# Adjustment of biaxial strain in the (0001) plane to reach a target volume per atom in Ti2MnCdO6 (R3)

The question considered here is the biaxial strain in the (0001) plane at which Ti2MnCdO6 (R3) attains a volume per atom of 11.669 Å³, with a tolerance of 0.010 Å³. Calculations with MACE-MPA-0, carried out in MACE, are used to answer it. Calculations are available only at -0.75, 0, +0.75 and +1.5 %.

The search begins at 0 %, where the result is 11.764 Å³.

The value obtained so far is too high. Since stretching a crystal usually gives it more volume, the next setting is -0.75 %, which gives 11.668 Å³. This is within the tolerance of the target, and the search ends here.